The aim here is to find the pressure at which ZrZn2AuPd4 (R-3m) attains a density of 11.21 g/cm³, to within 0.03 g/cm³. The answer comes from calculations with r2SCAN, run in the unnamed code. Within this study, a crystal can be computed at 0, 2.5, 5 and 10 GPa only.

Starting at 0 GPa gives a value of 11.12 g/cm³.

It is well established that pressure raises the density. As the current result was too low, the setting 5 GPa was the sensible next choice, and it returned 11.46 g/cm³.

With the target enclosed by the runs at 0 GPa and 5 GPa, the search continues at 2.5 GPa and obtains 11.29 g/cm³.

Between the neighbouring settings 0 GPa and 2.5 GPa, the results straddle 11.21 g/cm³, and neither is close enough to count as a success. Of the two, 2.5 GPa comes nearer, giving 11.29 g/cm³. A linear estimate places the target at roughly 1.3 GPa.